Strain normal to the plane of ZnGeO3 (R3c) as a function of biaxial strain in the (0001) plane

This search uses PBEsol in VASP 6.6.1 to find out at which biaxial strain in the (0001) plane the strain normal to the plane of ZnGeO3 (R3c) comes to 0.77 %, within 0.20 %. Runs can be done only at -2, -1, +1 and +2 %, and at no other settings.

The first run, at +2 %, gives -1.48 %. +1 % comes next, because the value is too low and a crystal that is stretched in a plane usually gets thinner across it. This run gives -0.75 %.

Using a straight line through the two latest runs, the estimate is about -1.1 %. The nearest setting available is -1 %. Result: 0.79 %. That is within tolerance of the target, so the search stops here after three runs.